We look for the biaxial strain in the (110) plane that gives CsAu (CsCl type) a phonon-limited electron mobility at 300 K of 139.7 cm²/(V s), to within 1.0 cm²/(V s). Each run is a PBEsol calculation in Quantum ESPRESSO. Mobilities combine HSE06 bands (VASP) with GGA electron–phonon couplings (Quantum ESPRESSO). Only a limited set of settings is available. It consists of 0, +0.8, +1.6 and +2.4 %.

At 0 %, the first run gives 163.0 cm²/(V s). Because the first run sat at the end of the range and came out too high, only one side can be searched. +0.8 % is tried next. It yields 160.3 cm²/(V s). Right direction, too short a step. We go on to +1.6 % and get 149.9 cm²/(V s). The linear estimate from the last two runs is +2.38 %. Nearest to that is +2.4 %, which gives 140.0 cm²/(V s). This is within the tolerance. The search ends.